# Searching crystals of four elements for a target transverse speed of sound

Calculations with PBEsol in GPAW are run on one candidate at a time to find which of 15 crystals of four elements has a transverse speed of sound of 2.8 km/s, within 0.1 km/s. The table below shows the volume per atom of every candidate, as known from earlier calculations.

| candidate | structure | volume per atom (Å³) |
|---|---|---|
| Al3SbAsP | Imm2 | 24.0 |
| TaMo2SiC4 | P3m1 | 12.3 |
| BeCdSeS | R3m | 20.6 |
| SiGeSn2O8 | Cmmm | 10.4 |
| K2NbBiO6 | Fm-3m | 13.5 |
| CsTlP2S6 | Imm2 | 26.8 |
| CsPbI2Cl | Pmmm | 42.2 |
| MgZnCd2O4 | P3m1 | 13.9 |
| Zn2CdTe2Se | I-4m2 | 27.8 |
| Hf4Ni4Ge3Sn | P-43m | 16.8 |
| Cs2NaScCl6 | Fm-3m | 28.2 |
| YTaGe2O8 | I-4 | 10.6 |
| Cs2NbSbO6 | Fm-3m | 13.8 |
| Mg3HgSe2S2 | P3m1 | 25.1 |
| CsNaGeCl6 | F-43m | 29.3 |

Among crystals of four elements, earlier results indicate that a larger volume per atom mostly goes with a lower transverse speed of sound, so the search was steered by the volume per atom of each candidate.

Calculating YTaGe2O8 first yields a transverse speed of sound of 3.4 km/s.

The result is too high. A crystal with a larger volume per atom is chosen next, namely Hf4Ni4Ge3Sn, with 16.8 Å³, and the calculation gives 2.9 km/s.

This crystal is therefore the one the search was looking for, found after two runs.